## Search over the share of Se replaced by S for a target lattice parameter a of MgSbSe3 (single layer)

For MgSbSe3 (single layer), the share of Se replaced by S giving a lattice parameter a of 6.7475 Å (within 0.0200 Å) is determined by a series of PBE runs in the unnamed plane-wave code. No settings other than 0, 16.7, 50, 83.3 and 100 % were considered in the runs.

A first run at 100 % gives 6.4442 Å.

The first run was made at the extreme setting and gave a value that is too low, so only settings on one side remain. The next run, at 50 %, gives 6.5915 Å.

The direction was correct, though the target was not yet reached. At 16.7 %, further along, 6.7038 Å is obtained.

A straight line through the last two runs reaches the target at about 4 %. The nearest available setting, 0 %, gives 6.7461 Å.

The target of 6.7475 Å is met within the tolerance, and the search is stopped.

All runs described above are listed below in the order in which they were made.

| share replaced (%) | a (Å) |
|---|---|
| 100 | 6.4442 |
| 50 | 6.5915 |
| 16.7 | 6.7038 |
| 0 | 6.7461 |